# Finding the biaxial strain in the (0001) plane that gives YAl3Ga2N6 (P3m1) a chosen maximum zone-centre phonon frequency without LO shift

For YAl3Ga2N6 (P3m1), the maximum zone-centre phonon frequency without LO shift depends on the biaxial strain in the (0001) plane. The search seeks a maximum zone-centre phonon frequency without LO shift of 753 cm⁻¹, within 3 cm⁻¹. The calculations use UPET with PET-OMat-S. Calculations are available only at -3.6, -2.4, -1.2 and 0 %.

The first run, at −1.2 %, gives 733 cm⁻¹.

This falls short of the target. A second run is needed to find the direction. At 0 %, the value is 718 cm⁻¹.

A straight line through the last two runs reaches the target at about −2.8 %. The nearest available setting is −2.4 %. It gives 748 cm⁻¹.

The direction was right, but the step was too short. A run at −3.6 % follows. The result is 763 cm⁻¹.

The search ended without a suitable setting. The settings −3.6 % and −2.4 % are neighbours, and the target lies between their results. Neither result is within the tolerance. The closest is −2.4 %, with 748 cm⁻¹. Linear interpolation places the target of 753 cm⁻¹ at about −2.8 %.